Calculations with GFN1-xTB in tblite were used to determine the biaxial strain in the (0001) plane at which SiSn (R3m) attains a volume per atom of 27.115 Å³, within 0.030 Å³. Within this study, runs can be made at -1.5, -1, -0.5 and 0 % and at no other setting.

A first calculation at -1.5 % results in 26.614 Å³. At this stage the result was too low. It is known that stretching a crystal usually gives it more volume, so -1 % was chosen next, giving 26.782 Å³. The linear estimate from the last two runs is about -0.01 %. Choosing the nearest setting, 0 %, gives 27.133 Å³. The result agrees with the target of 27.115 Å³ within the tolerance, so the search stopped here.

For completeness, the table below gives every run described above in chronological order.

```
strain (%)  volume per atom (Å³)
-1.5                      26.614
-1                        26.782
0                         27.133
```